### Elastic constant C12 as a selection criterion for crystals that contain silver

The 9 crystals that contain silver considered here are calculated one at a time with PBEsol in the unnamed plane-wave code, until one gives an elastic constant C12 of 128.0 GPa within 4.0 GPa.

For each candidate, the formation energy has already been calculated. The values are as follows.

| candidate | formation energy (eV/atom) |
|---|---|
| K5AgTe3 (P-62m) | -0.76 |
| Al2CuAgTe4 (I-42m) | -0.28 |
| ZnCuAgGeS4 (I-4) | -0.43 |
| AgMo3 (Pm-3n) | 0.37 |
| Mg2AlAgTe4 (I-42m) | -0.55 |
| CuAg5Sn6 (P-3m1) | -0.02 |
| Ba2Ag2AsP (P-6m2) | -0.79 |
| AgAsN2 (I-42d) | 0.52 |
| CuAgSn (R-3m) | 0.06 |

In earlier results for crystals that contain silver, those with a higher formation energy have mostly shown a higher elastic constant C12. The search makes use of this.

For CuAgSn, the first candidate, the elastic constant C12 comes out at 79.2 GPa. With the result below the target, AgAsN2 follows, having a formation energy of 0.52 eV/atom, which is higher. Its result is 125.4 GPa. As the value meets the target of 128.0 GPa within the tolerance, the search ends with this crystal.